### A target minimum direct gap among films with (100) faces

Calculations with PBEsol in the unnamed plane-wave code are made, candidate by candidate, to find which of 9 films with (100) faces reaches a minimum direct gap of 2.241 eV within 0.060 eV. Values of mean nearest-neighbour distance from earlier calculations are available for all candidates. They are given below.

```
candidate        crystal structure                     film  mean nearest-neighbour distance (Å)
SnSiO4(100)                    I-4                   13.1 Å                                1.689
Ba2HfSe4(100)               I4/mmm                   10.2 Å                                2.743
LaSbO4(100)                   Pbcn                    8.1 Å                                2.022
Ca2SnO4(100)                  Pbam                    8.6 Å                                2.123
GeO2(100)                   rutile                    8.9 Å                                1.854
Ga2In3As5(100)                Imm2                    4.2 Å                                2.480
GaInAg2Se4(100)                I-4                    6.0 Å                                2.419
ZnO(100)                         –  11 Å, Zn at the surface                                1.899
Al2InAs2P(100)               I-4m2                    8.1 Å                                2.431
```

For films with (100) faces, earlier results indicate that the minimum direct gap is mostly smaller where the mean nearest-neighbour distance is larger. Candidates are chosen accordingly.

For Ba2HfSe4(100), the first candidate, a minimum direct gap of 1.301 eV is obtained. A smaller mean nearest-neighbour distance is sought because the last value is too low. The candidate GaInAg2Se4(100) (2.419 Å) is taken and gives 0.672 eV. Contrary to the rule of thumb, the value for GaInAg2Se4(100) lies further from the target. The mean nearest-neighbour distance is therefore not the only factor, and the search goes on. As the last value lies below the target, GeO2(100), with a smaller mean nearest-neighbour distance of 1.854 Å, follows. It yields 2.218 eV. This crystal is therefore the one sought, and the search ends after three runs.